Candidates are calculated one after another until one has a mean nearest-neighbour distance of 2.8390 Å, within 0.0300 Å. The pool holds 11 crystals of four elements. The method is PET-OMat-S in UPET. The mean atomic mass of each candidate is already known. The table lists it.

```
candidate     structure  mean atomic mass (u)
AlGa3Sb2P2   I2_12_12_1                    68
Al2InAs2P          Imm2                    58
Li6SbPTe8          Amm2                    76
Cs4AgRhC4         P-3m1                    79
CrMoCN            P-6m2                    43
Sc2Nb2AgAu          P-1                    97
AlBPN               R3m                    21
ZrHfMo2Si4         Pmm2                    72
Be3Hg2Se3S2         R3m                    73
Co3Ni2CuRh2        Fmm2                    70
MnFe2CoB2            Cm                    41
```

Among crystals of four elements, a higher mean atomic mass mostly goes with a larger mean nearest-neighbour distance. This rule comes from earlier results. It is used to pick the next candidate. The first candidate is Co3Ni2CuRh2. Its mean nearest-neighbour distance comes out as 2.5299 Å. This is below the target. The next candidate should have a higher mean atomic mass. The choice is Sc2Nb2AgAu (97 u), which gives 2.8481 Å. This crystal is the one that was looked for.